## Finding the pressure that gives Ba2SnPbO6 (P4/mmm) a chosen mean nearest-neighbour distance

The aim is to find the pressure at which Ba2SnPbO6 (P4/mmm) has a mean nearest-neighbour distance of 2.2624 Å, within 0.0020 Å. The runs use PBE+D3 in VASP. The possible settings are 0, 2.5, 5 and 10 GPa. Values between them were not calculated.

At 0 GPa, the first result is 2.2758 Å. The result so far was too high. Since pressure usually brings the atoms closer together, the next run used 2.5 GPa. It gave 2.2622 Å. The value is within the tolerance of the target, so the search stopped. Exactly 2.2624 Å would lie at about 2.46 GPa, interpolated between the runs.